Finding a target electron affinity among films that contain oxygen

Candidates are 9 films that contain oxygen. Want electron affinity at 4.2 eV, within 0.1 eV. BLYP in SIESTA 5.4.2, one at a time. Relaxation was done separately, with r2SCAN.

Known from earlier runs: the band gap of each candidate. See the table.

| candidate | crystal structure | film | band gap (eV) |
|---|---|---|---|
| In2O3(010) | Pbcn | 5.5 Å | 0.664 |
| Au2O3(010) | Fdd2 | 12.8 Å | 0.271 |
| TaInO4(001) | P2/c | 10.3 Å | 2.681 |
| NaNbO3(11-20) | R3c | 11.0 Å | 2.562 |
| TiO2(010) | Pbca | 9.2 Å | 2.566 |
| LaClO(100) | P4/nmm | 12.4 Å | 4.148 |
| NaNO2(010) | Imm2 | 5.4 Å | 2.568 |
| LuVO4(110) | I4_1/amd | 5.0 Å | 3.060 |
| Ta2O5(010) | Cmmm | 19.5 Å | 0.902 |

We pick using a trend seen before in films that contain oxygen. Those with a larger band gap mostly have a smaller electron affinity. The trend is not assumed beyond films that contain oxygen.

1. Began with In2O3(010), which gives 5.3 eV.
2. The value is too high. With a larger band gap of 0.902 eV, Ta2O5(010) is next and gives 4.2 eV.

So this crystal meets the target of 4.2 eV. Search finished after two runs.